The biaxial strain in the (0001) plane is sought at which TiPBr (P3m1) has a maximum zone-centre phonon frequency without LO shift of 390 cm⁻¹ within 1 cm⁻¹. Each run is a PBE+D3(BJ) calculation in VASP 6.6.1. The choice of setting is restricted to -1.5, -1, -0.5 and 0 %.

The first run, at -1 %, gives 396 cm⁻¹. This is too high, and one run does not show which way to go, so a second run follows at -0.5 %. It gives 393 cm⁻¹. A linear estimate from the last two runs puts the target near 0.00 %. The closest setting available is 0 %, which gives 390 cm⁻¹. The result is within the tolerance, so the search stops here, after three runs.